Search over biaxial strain in the (110) plane for a target minimum direct gap of ScVO4 (I4_1/amd)

At which biaxial strain in the (110) plane does the minimum direct gap of ScVO4 (I4_1/amd) reach 4.35 eV, within 0.01 eV? Calculations with HSE06 in VASP 6.6.1 are used to find it. Calculations are limited to -3, -1.5, 0, +1.5 and +3 %.

At 0 %, the result is 4.23 eV. This is below the target. One run does not show which way to go, so a second run is made at -3 %. It gives 4.35 eV. This matches the target within tolerance. Two runs in total.